The target is a density of 2.541 g/cm³, within 0.100 g/cm³. The candidates are 9 crystals that contain carbon. They are calculated one after the other with r2SCAN+D3(BJ) in GPAW 26.7.0.

The table lists the mean atomic mass of each candidate, which is already known:

```
candidate     structure  mean atomic mass (u)
PbH9C3I          P2_1/m                    27
SnC            P6_3/mmc                    65
GeC           rock salt                    42
CuH4C5SN3          P2_1                    14
GeSiC2            P-4m2                    31
CO2              P6_322                    15
MnC2O6           P2_1/c                    19
Mg3BeC2           Pn-3m                    18
Mg2C       antifluorite                    20
```

We rely on a trend seen in crystals that contain carbon. There, the density is mostly higher when the mean atomic mass is higher. The trend applies only to crystals that contain carbon.

1. First comes MnC2O6. The calculated density is 2.419 g/cm³.
2. Below target. We move to a higher mean atomic mass and calculate Mg2C, at 20 u. This gives 2.567 g/cm³.

The result matches the target within the tolerance. The search ends with this crystal after two runs.